### Finding the strain along [0001] under uniaxial stress that gives Zr2Mo2SiC3 (P6_3mc) a set volume per atom

For Zr2Mo2SiC3 (P6_3mc), the strain along [0001] under uniaxial stress that gives a volume per atom of 12.83 Å³, within 0.01 Å³, is sought with PET-MAD-S 1.6 calculations in UPET. Only the settings -3, -2, -1 and 0 % are available for runs.

A first calculation at 0 % yields 12.94 Å³. It is known that stretching a crystal usually gives it more volume. With the current value too high, the next setting is −2 %, giving 12.84 Å³. That meets the target of 12.83 Å³ within tolerance. The search stops here, after two runs.